A target density among crystals that contain tin

We calculate the density of 12 crystals that contain tin one by one with PBE in VASP 6.6.1 until one reaches 4.88 g/cm³ within 0.20 g/cm³. We start from the known mean atomic mass of the candidates, listed below.

| candidate | structure | mean atomic mass (u) |
|---|---|---|
| GeSn5N8 | Pm | 56 |
| Ni3Sn2PCl | R3m | 69 |
| NbSnPb2S6 | P4/mmm | 82 |
| V4W4Si3Sn | P-43m | 95 |
| SnTe2O6 | Pa-3 | 52 |
| CsRbSnBr2Cl4 | I-4m2 | 71 |
| AgAuPd6Sn4 | P-3m1 | 118 |
| ZnCdSn2Sb4 | Aem2 | 113 |
| CdSn2Pb3S6 | Pm | 97 |
| YNb6Sn6 | P6/mmm | 105 |
| TiWSnTe6 | Cm | 124 |
| InSn2N | P6_3/mmc | 92 |

The choice follows a trend from earlier results for crystals that contain tin: where the mean atomic mass is higher, the density is mostly higher as well.

We begin with V4W4Si3Sn, which gives 8.78 g/cm³. We continue with SnTe2O6, whose mean atomic mass is lower at 52 u, because the last result is too high. This yields 4.82 g/cm³. This crystal meets the target of 4.88 g/cm³, and the search stops.